# Finding the right pressure for a target lattice parameter a of MgAgSb (half-Heusler)

At what pressure is the lattice parameter a of MgAgSb (half-Heusler) equal to 6.42 Å, within 0.01 Å? We settle this with PBEsol calculations in GPAW 26.7.0. In this set of calculations, runs are possible at 0, 1.5, 3 and 6 GPa and nowhere in between.

The first run, at 0 GPa, gives 6.46 Å.

The current value is too high. From physics, pressure usually shortens the lattice parameters, so the search moves on to 3 GPa. The result is 6.38 Å.

A straight line through the last two runs reaches the target at about 1.5 GPa. The nearest available setting is 1.5 GPa, and it gives 6.42 Å.

This is within the tolerance, and no further runs are needed.